We seek the pressure at which BiPO4 (Cmcm) has a volume per atom of 13.1 Å³, to within 0.1 Å³, and we use PBEsol in SIESTA 5.4.2 to find it. We can run the calculation only at 0, 3, 6 and 12 GPa.

A first calculation at 12 GPa returns 12.2 Å³.
The value so far is too low. Since pressure lowers the volume per atom, the next run moves to 3 GPa, which gives 13.1 Å³.
The value falls within the tolerance, which concludes the search.